We looked for the biaxial strain in the (0001) plane that brings the minimum direct gap of Al3Ga5Se8 (P3m1) to 1.53 eV, with a tolerance of 0.05 eV, using r2SCAN+D3(BJ) in the unnamed plane-wave code. The calculations could be done at -2, -1, 0, +1 and +2 % only.

The run at 0 % comes out at 1.81 eV. This is higher than we want, and we need a second point to see which way to go. At +1 % we get 1.56 eV. That lies within the tolerance of the target, so no more runs are needed.